I wanted to find the biaxial strain in the (0001) plane at which Zn2TeS (R3m) has a mean nearest-neighbour distance of 2.404 Å, give or take 0.001 Å, and used PBEsol in GPAW 26.7.0 to get there. My runs are limited to 0, +0.75, +1.5 and +2.25 %, with nothing in between.

My first run was at +1.5 %, which gives 2.410 Å.

So far the value is too high. We know that stretching a crystal usually moves its atoms apart, so the next setting I tried was +0.75 %. It gave 2.404 Å. This is close enough to 2.404 Å, so no further runs were needed.